### Finding the biaxial strain in the (001) plane that sets the volume per atom of TiRu (CsCl type)

We look for the biaxial strain in the (001) plane at which TiRu (CsCl type) has a volume per atom of 14.52 Å³, within 0.02 Å³. The runs use PBE in CP2K 2026.2. We can only run the calculations at -0.5, 0, +0.5 and +1 %.

First run: 0 %, giving 14.63 Å³. The current value is too high, and stretching a crystal usually gives it more volume. We therefore try -0.5 % and get 14.53 Å³. The result meets the tolerance. We stop here.